### The biaxial strain in the (0001) plane at which Zn2AlGa3O8 (R-3m) reaches a desired mean nearest-neighbour distance

To find where the mean nearest-neighbour distance of Zn2AlGa3O8 (R-3m) comes to 1.947 Å, within 0.001 Å, we vary the biaxial strain in the (0001) plane and calculate each setting with PBEsol in VASP 6.6.1. We can compute the crystal only at -1.5, -0.75, 0, +0.75 and +1.5 %.

The first run, at 0 %, gives 1.952 Å.
So far the result is too high, and physics points the way: stretching a crystal usually moves its atoms apart. The search therefore tries -0.75 % and obtains 1.947 Å.
That is within the tolerance, so the search stops here.